We search 8 point defects in crystals that contain scandium for a substitution energy of 1.285 eV within 0.300 eV, computing one candidate at a time with r2SCAN+rVV10 in the unnamed plane-wave code.

For each candidate we already know the distance to the site's neighbours from previous calculations, as the table shows.

| candidate | crystal structure | defect | mean distance to neighbours (Å) |
|---|---|---|---|
| ScAlN2 | P-3m1 | Ti-doped, cell of 48 atoms | 2.1210 |
| Sc3Ga2InN6 | Cm | C-doped, cell of 24 atoms | 2.2353 |
| ScInO3 | R3c | Ce-doped, cell of 40 atoms | 2.3692 |
| SrSc2O4 | Cmcm | Lu-doped, cell of 42 atoms | 2.2137 |
| Sc3InN4 | P4/mmm | O-doped, cell of 32 atoms | 2.3072 |
| ScAl2In3N6 | P31m | Sn-doped, cell of 36 atoms | 2.0717 |
| ScZrAgSe4 | Imma | N-doped, cell of 56 atoms | 2.1297 |
| ScGa2InO6 | R3 | Ge-doped, cell of 40 atoms | 1.9863 |

The choice follows a trend from earlier results for point defects in crystals that contain scandium. Where the distance to the site's neighbours is larger, the substitution energy is mostly lower. The search begins with O-doped Sc3InN4. The calculation yields a substitution energy of -2.695 eV. To raise the value, you take N-doped ScZrAgSe4, with a smaller distance to the site's neighbours (2.1297 Å), and obtain 1.372 eV. That matches the target of 1.285 eV, and the search ends after two runs.